The question here is the biaxial strain in the (11-20) plane at which Mg2ZnCdO4 (P3m1) attains a mean nearest-neighbour distance of 1.996 Å, within 0.001 Å, and it is answered by calculations with WC in SIESTA 5.4.2. Runs could be performed at -2, -1, 0, +1 and +2 % and at no other settings.

Starting at 0 %, the value obtained is 2.002 Å.

Here the value was too high, and stretching a crystal usually moves its atoms apart. The next setting chosen on that basis was −1 %, giving 1.996 Å.

The result falls within the tolerance, which concluded the search.